# Finding the pressure that gives ZrTi (CsCl type) the wanted density

We want to find the pressure at which ZrTi (CsCl type) has a density of 6.385 g/cm³, give or take 0.040 g/cm³. To find it, we run rSCAN in VASP. The set of possible runs is limited to 0, 5, 10 and 15 GPa.

So first we try 0 GPa. That gives 5.811 g/cm³. The value so far is too low. We know that pressure raises the density, so the next setting should lie on the side that corrects this. That points to 10 GPa, which gives 6.372 g/cm³. So the result falls within the tolerance, and the search is finished after two runs.